Picking out one of the films with (110) faces that contain indium by its surface energy

Out of 12 films with (110) faces that contain indium, which one has a surface energy of 1.302 J/m² within 0.060 J/m²? Candidates are calculated one at a time with PET-OMAD-S in UPET 0.3.1 to answer this.

The candidates and their mean nearest-neighbour distances, as obtained in earlier calculations, are as follows:

| candidate | crystal structure | film | mean nearest-neighbour distance (Å) |
|---|---|---|---|
| AlInCu(110) | half-Heusler | 4.3 Å | 2.5425 |
| InNi2Sn(110) | Heusler | 4.5 Å | 2.6250 |
| Ga2InP3(110) | Cmc2_1 | 11.7 Å | 2.3558 |
| InN(110) | zinc blende | 14.1 Å | 2.1309 |
| AlGaInSb2P(110) | C222_1 | 17.2 Å | 2.5563 |
| InAs(110) | zinc blende | 8.6 Å | 2.6234 |
| In(110) | fcc | 8.5 Å | 3.1874 |
| AlGaInAs3(110) | C222_1 | 11.0 Å | 2.5287 |
| Ba2InBi(110) | Amm2 | 7.2 Å | 3.2979 |
| InAlN2(110) | I-42d | 10.0 Å | 1.9229 |
| YScInN3(110) | I4mm | 4.7 Å | 2.2052 |
| Sc2Al2InN5(110) | C2/m | 8.8 Å | 1.9770 |

For films with (110) faces that contain indium, earlier results show that the surface energy is mostly lower where the mean nearest-neighbour distance is larger, so the search follows that trend. For the first candidate, In(110), the calculated surface energy is 0.464 J/m². Being too low, this calls for a candidate with a mean nearest-neighbour distance that is smaller. AlGaInSb2P(110), at 2.5563 Å, gives 0.622 J/m². The value falls short, so the next choice is InN(110), whose mean nearest-neighbour distance of 2.1309 Å is smaller. Its result is 1.454 J/m². A straight line through the last two results puts the target at a mean nearest-neighbour distance of about 2.2086 Å. Of the remaining candidates, YScInN3(110) comes closest at 2.2052 Å, and it gives 0.944 J/m². Going by the results so far and the rule that guided the search, the crystal we want should have a mean nearest-neighbour distance somewhere between 2.1309 Å and 2.2052 Å, but none of the candidates still untried falls in that range. The closest result came from InN(110), at 1.454 J/m², so this is where the search ends after four runs.